At which share of N replaced by As does InN (rock salt) reach a mean nearest-neighbour distance of 2.402 Å, within 0.030 Å? We answer this with PET-OMAD-S calculations in UPET. The available settings are 0, 25, 50, 75 and 100 %, and runs are limited to these.

A first run at 0 % returns 2.326 Å.

Because the first run already sat at one end of the range and came out too low, the search can only move to one side. With 25 %, the result is 2.487 Å. Among the available settings, none meets 2.402 Å within the tolerance. The two neighbours 0 % and 25 % enclose it, with 0 % closest at 2.326 Å. Linear interpolation between their results gives about 12 %.